We calculate the formation energy of 14 crystals that contain caesium one after the other with PET-MAD-S 1.6 in UPET, until a value lies within 0.0600 eV/atom of -2.2721 eV/atom. For each candidate, the volume per atom is known from earlier calculations:

| candidate | structure | volume per atom (Å³) |
|---|---|---|
| CsRbCl2 | R-3m | 39.3 |
| CsCl | rock salt | 42.7 |
| Cs2CdHgF6 | Fm-3m | 18.6 |
| Cs5RbI6 | P2/m | 47.8 |
| Cs3Ag2Cl5 | P4/mmm | 28.3 |
| Cs2GeSnBr2Cl4 | I4/mmm | 33.5 |
| Cs3RbLi2In2Cl12 | R3m | 27.9 |
| CsKPdF6 | F-43m | 18.1 |
| CsTiTlF6 | P3m1 | 17.2 |
| Cs2TiAg2Te4 | P4_2/mcm | 35.8 |
| Cs2AgBiI4Br2 | I4/mmm | 41.7 |
| Cs2CdPbBr6 | Fm-3m | 37.7 |
| Cs2AgBi | Cmcm | 43.9 |
| Cs2TeICl5 | I4mm | 35.4 |

For crystals that contain caesium, earlier results indicate that the formation energy is mostly higher where the volume per atom is larger. The choice of candidates follows this trend.

First, Cs5RbI6 is calculated. Its formation energy is -1.8959 eV/atom. The result exceeds the target. Moving to a smaller volume per atom, we take CsCl (42.7 Å³), which gives -2.2577 eV/atom. This value matches the target of -2.2721 eV/atom within the tolerance, so the search ends with this crystal.